Using SevenNet-l3i5 in SevenNet, we searched for the share of W replaced by Ti giving a lattice parameter a of 3.4893 Å for W2Te3S (single layer), to within 0.0200 Å. The available runs covered 0, 25, 50, 75 and 100 % and no other settings.

The search began at 25 %, with a result of 3.4350 Å. Too low, with no direction known from one run: the next run was at 75 % and gave 3.6181 Å. Following a straight line through the previous two runs to about 40 %, we ran at the nearest setting, 50 %, and obtained 3.5499 Å. The target of 3.4893 Å fell between the results of two adjacent settings, 25 % and 50 %. Neither was within the tolerance, so the search found no setting. The closest result, 3.4350 Å, came from 25 %. A linear estimate placed the target near 37 %.

All runs are collected in the following table in the order they were carried out.

\begin{tabular}{lr}
\hline
share replaced (\%) & a (Å) \\
\hline
25 & 3.4350 \\
75 & 3.6181 \\
50 & 3.5499 \\
\hline
\end{tabular}